# Finding the pressure that gives SiGe (P3m1) a target lattice parameter a

The task was to determine at which pressure SiGe (P3m1) has a lattice parameter a of 3.8849 Å to within 0.0040 Å. I answered it with PET-OMAD-S runs in UPET. My runs are restricted to a fixed set of settings, namely 0, 1.5, 3, 4.5 and 6 GPa.

I started at 6 GPa and obtained 3.8201 Å.

The value so far is too low. Since pressure usually shortens the lattice parameters, I moved to 4.5 GPa, which gave 3.8398 Å.

From a straight line through the last two runs I expected the target near 1.1 GPa. The run at 1.5 GPa, the nearest setting, gave 3.8834 Å.

The result lies within the tolerance of the target, so no further runs are needed.

For reference, I collect every run from this section below, in the order they were carried out.

```
pressure (GPa)   a (Å)
6               3.8201
4.5             3.8398
1.5             3.8834
```